Solving for the thickness of a film with (110) faces at which MnZn (CsCl type) reaches a target net spin moment per atom

The thickness of a film with (110) faces is varied for MnZn (CsCl type). The aim is a net spin moment per atom of 1.742 μB, with a tolerance of 0.003 μB. CP2K 2026.2 computes each run with PBEsol. Only the following settings can be computed: 4.2, 6.2, 8.3 and 10.4 Å.

We start at 8.3 Å. The result is 1.645 μB. The value is too low. With one run, the direction is unclear. We add a run at 10.4 Å, with result 1.629 μB.

Wrong direction. The next run is at 4.2 Å, on the other side. It returns 1.741 μB. This is close enough. The search is complete after three runs.